This search looks for the biaxial strain in the (0001) plane that brings the volume per atom of MgCd2S3 (P3m1) to 24.35 Å³, within 0.05 Å³, using PBEsol in VASP. Calculations are available at 0, +1.2, +2.4 and +3.6 % and at no other settings.

The first run, at 0 %, gives 24.03 Å³. Next run: +2.4 %, chosen because the value is too low and stretching a crystal usually gives it more volume. It gives 24.67 Å³. A straight line through the last two runs reaches the target at about +1.2 %. The nearest available setting is +1.2 %, which gives 24.35 Å³. Target reached within the tolerance after three runs, so no further runs are needed.